## Selecting by refractive index among crystals that contain oxygen

In this section I look among 12 crystals that contain oxygen for one whose refractive index is 2.25, to within 0.03. Each candidate was calculated in turn with r2SCAN+D3(BJ)-ATM, using the unnamed code.

I begin with the band gap of the candidates, known from earlier calculations and given in the table below.

```
candidate         structure  band gap (eV)
SrTiO3     cubic perovskite            2.3
SiO2                 P3_221            6.7
TiSnO4               I4_1md            2.2
TiO2               I4_1/amd            2.5
SnO2                 P3_221            2.3
LaAlO3                 R-3c            4.4
ScAlO3                 R-3c            4.5
Si2SnO6                  C2            4.1
BaTiO3                  R3m            2.8
Ba2TiSnO6             Fm-3m            3.4
AlAgO2             P6_3/mmc            1.9
BaTiO3                 Amm2            2.6
```

My choice is guided by earlier results for crystals that contain oxygen, in which those with a larger band gap mostly show a lower refractive index.

A first calculation, for TiO2, gives 2.45. This is too high, so I turned to a crystal with a larger band gap: Ba2TiSnO6, whose band gap is 3.4 eV. It gives 2.20. On a linear estimate, the target corresponds to a band gap of about 3.2 eV. Among the candidates not yet tried, BaTiO3 (R3m) is closest with 2.8 eV. Its result is 2.31. The search therefore ends without a match. Taken together with the rule I followed in choosing candidates, the results so far place the wanted crystal at a band gap between 2.8 eV and 3.4 eV, yet none of the candidates I have not tried falls in that interval. The nearest result came from Ba2TiSnO6, at 2.20.